Question: at which pressure does the lattice parameter c of PtWS4 (P2/m) reach 6.287 Å, within 0.001 Å? Calculations with rVV10 in the unnamed plane-wave code are used to find out. We can set up runs at 0, 0.5, 1 and 1.5 GPa and at no other setting.

Starting at 0.5 GPa, the calculation gives 6.295 Å.
Current value too high. As pressure usually shortens the lattice parameters, 1.5 GPa is the setting to try now. It gives 6.286 Å.
This meets the target of 6.287 Å. Search ends.